The aim is to find the share of V replaced by Hf at which VCo (CsCl type) has a density of 13.06 g/cm³, to within 0.30 g/cm³. The runs use PBEsol in the unnamed code. The choice is limited to 0, 25, 50, 75 and 100 %. Settings in between can't be run.

Run one is at 25 % and yields 9.36 g/cm³. That falls short of the target. A second run at 0 % should show the direction, and it gives 7.82 g/cm³. The linear estimate from the last two runs is about 85 %. The closest available setting is 75 %, and it gives 11.87 g/cm³. The last two runs, joined by a straight line, point to about 97 %. So the next run is at 100 %, the nearest setting available, and it gives 13.04 g/cm³. Good enough. The search is finished.